A crystal with a set ionisation energy, chosen from films that contain antimony

The task is to find, among 12 films that contain antimony, a crystal whose ionisation energy lies within 0.04 eV of 4.85 eV. Candidates are calculated one after the other with PBEsol in Quantum ESPRESSO. The calculations start from structures that had been relaxed beforehand with PBE.

Earlier calculations give the following band gap for each of the candidates.

```
candidate           crystal structure                     film  band gap (eV)
B2SbP(11-20)                     P3m1                    6.9 Å            0.5
BSb(110)                  zinc blende                    3.7 Å            0.7
BaCdSbF(100)                   P4/nmm                    9.3 Å            0.8
Al5SbAsP3(100)                      –   8 Å, Sb at the surface            1.2
PbSb2O6(11-20)                  P-31m                   10.8 Å            2.3
GaSb(110)                           –  13 Å, Sb at the surface            0.4
In3SbP2(100)                     Imm2                    8.7 Å            1.0
LiSbSe2(010)                       Cm                   11.4 Å            0.6
Al5B5Sb2As8(11-20)                  –   9 Å, Sb at the surface            0.4
Ga3Sb2As(110)                       –  13 Å, As at the surface            0.4
Ge15Sb2N18(0001)                    –   8 Å, Sb at the surface            0.7
Ga3SbP2(010)                     Imm2                   18.2 Å            0.4
```

In earlier results for films that contain antimony, a higher ionisation energy is mostly found together with a larger band gap. This helps in picking the next candidate.

1. The first candidate is Al5B5Sb2As8(11-20), and its ionisation energy comes out as 4.78 eV.
2. With the value too low, a candidate with a larger band gap follows. B2SbP(11-20), whose band gap is 0.5 eV, gives 4.85 eV.

The crystal therefore meets the condition, and no further candidates need to be checked.